# The mean nearest-neighbour distance of K2S (antifluorite) as a function of strain along [001] under uniaxial stress

We want to find the strain along [001] under uniaxial stress at which the mean nearest-neighbour distance of K2S (antifluorite) comes to 3.167 Å, to within 0.001 Å, and use PBE+D3(BJ) calculations in SIESTA for this purpose. The calculations can only be run at the following settings: 0, +0.75, +1.5 and +2.25 %.

Our first run is at +1.5 %. It gives 3.170 Å. Our current result is too high. We know from physics that stretching a crystal usually moves its atoms apart. This points to 0 % as the next setting, and the calculation gives 3.164 Å. A straight line through the last two runs reaches the target at about +0.75 %. The nearest setting available is +0.75 %, which gives 3.167 Å. Since this lies within the tolerance, no further runs are needed. In total the search took three runs.